Target: a maximum zone-centre phonon frequency without LO shift of 295.7 cm⁻¹ for FeCo (WC type), with a tolerance of 1.0 cm⁻¹. The setting to vary is the biaxial strain in the (0001) plane, and the calculations use SevenNet-l3i5 in SevenNet. The settings available for the runs are -1.5, -1, -0.5 and 0 %, and no others.

We start at 0 % and get 279.1 cm⁻¹.

The value from the first run, made at the extreme setting, is too low. With only one direction left, we take −1 % next. The result is 295.9 cm⁻¹. This meets the target of 295.7 cm⁻¹ within the tolerance. The search is complete.